Calculations with PBE in VASP 6.6.1 are used to identify which of 12 crystals of space group P-4m2 that contain oxygen has a density of 4.716 g/cm³, within 0.300 g/cm³. The candidates are treated one at a time. The known mean atomic masses of the candidates are listed in the table below.

```
candidate  mean atomic mass (u)
Hf2TaO3                    97.7
Zn3In4O                    83.9
Ga2GeO3                    43.3
Zr3SiO8                    35.8
Zn4S3O                     46.7
Na5ZrO2                    29.8
Sc2Ta3O                   108.1
KTaO2                      63.0
TlPO2                      66.8
ZnGeO2                     42.5
Ca2AlO                     30.8
HfPb5O2                   155.8
```

Among crystals of space group P-4m2 that contain oxygen, a higher mean atomic mass has mostly gone with a higher density in earlier results, and the search makes use of this. A first calculation for Ga2GeO3 yields 5.939 g/cm³. Since the value is too high, a candidate with a lower mean atomic mass follows, namely Ca2AlO with 30.8 u. The calculation gives 2.034 g/cm³. A straight line through the last two results puts the target at a mean atomic mass of about 39.4 u. Of the remaining candidates, ZnGeO2 comes nearest (42.5 u), and it gives 4.874 g/cm³. The result matches the target of 4.716 g/cm³, so this is the crystal that was looked for.